## A screen of crystals that contain oxygen for a target transverse speed of sound

Among 8 crystals that contain oxygen, one with a transverse speed of sound of 2.21 km/s is sought. The tolerance is 0.06 km/s. Calculations run one by one with SevenNet and SevenNet-l3i5. Each candidate has a volume per atom from earlier calculations. These values are collected in the table.

| candidate | structure | volume per atom (Å³) |
|---|---|---|
| YPO4 | I4_1/amd | 12.327 |
| BaPt4O8 | R-3m | 16.537 |
| SrNbO3 | cubic perovskite | 13.691 |
| ScTaPb2O6 | Amm2 | 14.222 |
| KLi2AsO4 | I-42m | 13.129 |
| ScInCu2O4 | C2/m | 13.624 |
| HfRuPb2O6 | C2/m | 13.381 |
| Mg2Si2GeO8 | C2/m | 10.832 |

For crystals that contain oxygen, the volume per atom and the transverse speed of sound tend to move in opposite directions. A larger volume per atom usually means a lower transverse speed of sound. The search uses this pattern.

First, BaPt4O8 is calculated. It gives 2.01 km/s. The value is too low. The search moves to a smaller volume per atom. For ScTaPb2O6, with 14.222 Å³, the result is 2.19 km/s. This crystal meets the target of 2.21 km/s. The search ends here.